Protocol: setting the volume per atom of AlIn3O6 (R3) through the share of In replaced by Ga

The question here is which share of In replaced by Ga gives AlIn3O6 (R3) a volume per atom of 11.4 Å³, to within 0.1 Å³. Calculations with r2SCAN+rVV10, run in the unnamed code, are used to answer it. We can perform runs at 0, 33.3, 66.7 and 100 %, but at no other settings.

At 66.7 %, the starting point, the calculation gives 10.0 Å³. A second run at 100 % is needed, as the value is too low and one point alone cannot show which way to go. It yields 9.3 Å³. A straight line through the last two runs reaches the target at about 0 %. The nearest available setting is 0 %, which gives 11.4 Å³. With this the target of 11.4 Å³ is met within the tolerance, and the search is complete.

To close the protocol, the runs are listed below in the same order in which they were made.

```
share replaced (%)	volume per atom (Å³)
66.7	10.0
100	9.3
0	11.4
```